**Screening of point defects in crystals that contain oxygen for a target change in volume per atom**

Which of 11 point defects in crystals that contain oxygen has a change in volume per atom of −2.4 %, within 0.2 %, is examined here with PBEsol in the unnamed plane-wave code, the change in volume per atom being calculated for one candidate at a time.

The distance to the site's neighbours of each candidate, known from earlier calculations, is listed in the following table.

| candidate | crystal structure | defect | mean distance to neighbours (Å) |
|---|---|---|---|
| In2Ge2O7 | C2/m | 25% Si | 1.6468 |
| Mg2SiO4 | P-3m1 | B-doped, cell of 42 atoms | 1.4977 |
| La5YO9 | Cm | N-doped, cell of 30 atoms | 2.4582 |
| MgSc2GeO6 | P2_1/c | P-doped, cell of 40 atoms | 2.3994 |
| SrTiO3 | cubic perovskite | Zn-doped, cell of 40 atoms | 2.0017 |
| TiO2 | I4_1/amd | Lu-doped, cell of 30 atoms | 2.1384 |
| ZnGa2O4 | spinel | Al-doped, cell of 28 atoms | 1.8363 |
| CaAl2O4 | P2_1/m | Sr-doped, cell of 28 atoms | 2.4831 |
| MgTa2O6 | P4_2/mnm | Ru-doped, cell of 36 atoms | 1.9502 |
| NbVO5 | Cc | 5% N | 1.8272 |
| GaAgO2 | R-3m | Au-doped, cell of 28 atoms | 2.0307 |

The choice of candidates was guided by earlier results for point defects in crystals that contain oxygen, according to which those with a larger distance to the site's neighbours mostly show a larger change in volume per atom.

1. The first crystal examined is Ru-doped MgTa2O6, and its change in volume per atom is −0.8 %.
2. The result lies above the target. Accordingly, In2Ge2O7 with 25% Si, whose distance to the site's neighbours of 1.6468 Å is smaller, is calculated next and gives −2.5 %.

This crystal is therefore the one that was sought, and the search was concluded after two runs.